# Screening of crystals that contain lead by effective electron mass

Among 11 crystals that contain lead, a crystal with an effective electron mass of 0.32 mₑ, to within 0.02 mₑ, was sought. Candidates were calculated one after another with r2SCAN, using VASP.

For each candidate, the band gap obtained in earlier calculations is listed in the table that follows.

| candidate | structure | band gap (eV) |
|---|---|---|
| PbSe | P6_3/mmc | 1.5 |
| SrHf2Si6PbO18 | P312 | 4.6 |
| Cs3Sn2PbI9 | P-3m1 | 0.8 |
| SiGePb2O8 | I-4 | 0.2 |
| Zn3Pb3Te5S | P3m1 | 1.0 |
| Zr3SnPb2O9 | P-3m1 | 2.6 |
| ZnPbS2 | P3m1 | 1.1 |
| Cs2Pb2Br3Cl3 | Fmmm | 2.1 |
| BaSrTiPbO6 | Pmm2 | 1.6 |
| CaSn2PbO6 | Fm-3m | 2.4 |
| MgCdPb2O4 | Pm | 2.3 |

The choice of candidates was guided by earlier results for crystals that contain lead, in which the effective electron mass was mostly larger where the band gap was larger.

1. The search began with Cs3Sn2PbI9, which gave an effective electron mass of 0.13 mₑ.
2. Being too low, the result led to the choice of PbSe, a crystal with a larger band gap of 1.5 eV, which yielded 0.24 mₑ.
3. By a linear estimate from the two latest results, the target corresponds to a band gap of about 2.0 eV. The closest remaining candidate, Cs2Pb2Br3Cl3 at 2.1 eV, yielded 0.23 mₑ.
4. The outcome for Cs2Pb2Br3Cl3 did not follow the rule of thumb, showing that the band gap was only a partial guide, and the search continued. As the value fell short of the target, the next candidate was CaSn2PbO6, whose band gap was larger at 2.4 eV. The result was 0.26 mₑ.
5. A linear estimate based on the last two results gave a band gap of about 3.0 eV. The candidate Zr3SnPb2O9, with 2.6 eV, was closest and resulted in 0.32 mₑ.

With this result the search was complete, as the crystal met the target.